We searched 13 crystals that contain iron for a net spin moment per atom of 1.22 μB within 0.05 μB, running PBEsol in SIESTA on one candidate at a time. The geometries used here came from an earlier relaxation with r2SCAN. Earlier calculations had given the density of states near the Fermi level for every candidate, as listed below.

| candidate | DOS within 0.2 eV of the Fermi level (states/eV per atom) |
|---|---|
| Fe9Ni (P-6m2) | 1.19 |
| Sr2FeBiO6 (P4/mmm) | 0.18 |
| BaSc2FeO6 (R-3) | 0.54 |
| Ba2Fe2Se2Cl2O (I4/mmm) | 0.40 |
| FeSb (P6/mmm) | 0.85 |
| Fe3Ni3Pt2 (P-4m2) | 0.93 |
| Ba2Fe2Se2Br2O (I4/mmm) | 0.53 |
| Ba2FeMoO6 (Fm-3m) | 0.19 |
| In2FeF4 (I4/mmm) | 0.73 |
| SrSc2FeO6 (R-3) | 0.57 |
| AlInFe4B4 (Cmmm) | 0.43 |
| Sr2NbFeO6 (P4/mmm) | 0.27 |
| FeNi3 (Cu3Au type) | 0.73 |

For crystals that contain iron, a higher density of states near the Fermi level had mostly come with a larger net spin moment per atom in earlier results, so the search followed that trend. First, AlInFe4B4 was calculated and gave 0.52 μB. The result was below the target, so In2FeF4 came next, at a higher density of states near the Fermi level of 0.73 states/eV per atom. It gave 0.57 μB. Since the result was too low, we chose Fe3Ni3Pt2, with a higher density of states near the Fermi level of 0.93 states/eV per atom. It gave 1.43 μB. A linear estimate from the last two results gave a density of states near the Fermi level of about 0.88 states/eV per atom. The closest remaining candidate was FeSb (0.85 states/eV per atom), which gave 1.19 μB. This crystal was the one sought, which ended the search.